Calculations with PBEsol in VASP were run to find the biaxial strain in the (001) plane that brought the mean nearest-neighbour distance of GaSb (zinc blende) to 2.666 Å within 0.002 Å. No runs could be made outside the settings -2, -1, 0, +1 and +2 %.

The first run, at 0 %, gave 2.647 Å. It was known that stretching a crystal usually moves its atoms apart. As the current value was too low, the search moved to +2 %, which gave 2.666 Å. This satisfied the target value, 2.666 Å, within the tolerance. The search was stopped after two runs.